This experiment determines, with PBE in the unnamed plane-wave code, the isotropic strain at which ZnS (wurtzite) has a width of the top valence band within 0.01 eV of 2.20 eV. The available settings are limited to -2.71, -1.69, -1.24, -0.85 and 0 %, and each run uses one of these.

Starting at 0 %, the calculation yields 2.03 eV. Since the result at the extreme setting was already too low, the search continues on the one remaining side with -0.85 %, which gives 2.12 eV. On a linear estimate the target lies at about -1.61 %. Of the settings available, -1.69 % is nearest. It gives 2.20 eV. This is within the tolerance, and the search ends.